Finding the biaxial strain in the (0001) plane that gives AlInO3 (P6_3/mmc) a chosen strain normal to the plane

For AlInO3 (P6_3/mmc), I searched for the biaxial strain in the (0001) plane that gives a strain normal to the plane of −0.7 % within 0.2 %, using calculations with MACE-MPA-0 in MACE. I could only run the calculations at -2, -1, +1 and +2 %.

I began with a run at −2 %, which gave 1.6 %. Because a crystal that is stretched in a plane usually gets thinner across it, and my value was too high, I tried −1 % next and obtained 0.8 %. A straight line through the last two runs reaches the target at about +0.9 %. The nearest setting I could use was +1 %, and it gave −0.8 %. That is close enough to the target of −0.7 %, and the search ended after three runs.